## A search for a given band gap among films that contain gallium

In this exercise, the band gap of 9 films that contain gallium is calculated one at a time with PBE in VASP 6.6.1 until one comes within 0.07 eV of 0.39 eV. Before starting, look at the mean nearest-neighbour distance of the candidates, which earlier calculations provide:

```
candidate        crystal structure    film  mean nearest-neighbour distance (Å)
Ga5SbP4(100)                  Imm2   4.0 Å                                2.347
GaCo2As(001)                  P2_1   9.4 Å                                2.348
GaP(110)               zinc blende  13.6 Å                                2.366
AlGaO3(0001)                   R-3   4.5 Å                                1.825
GaInN2(11-20)                 P3m1   8.5 Å                                1.979
GaCuSe2(110)                 I-42d   8.1 Å                                2.389
GaIn3Sb4(010)                   Cm   9.2 Å                                2.778
GaInAsP(11-20)                P3m1   6.2 Å                                2.438
AlGaBiAs(11-20)                R3m   6.5 Å                                2.560
```

In earlier results for films that contain gallium, crystals with a larger mean nearest-neighbour distance mostly show a smaller band gap. That is the rule used here to select candidates.

1. The first candidate is AlGaO3(0001), with a band gap of 2.64 eV.
2. With the value above the target, AlGaBiAs(11-20) is chosen for its larger mean nearest-neighbour distance of 2.560 Å. It yields 0.00 eV.
3. A straight line through the last two results puts the target at a mean nearest-neighbour distance of about 2.451 Å. Among the candidates left, GaInAsP(11-20) comes nearest (2.438 Å), and it gives 1.07 eV.

No untried candidate has a mean nearest-neighbour distance between 2.438 Å and 2.560 Å, which is where the results so far and the search rule place the wanted crystal. With that, the search is over after three runs. The nearest value came from AlGaBiAs(11-20): 0.00 eV.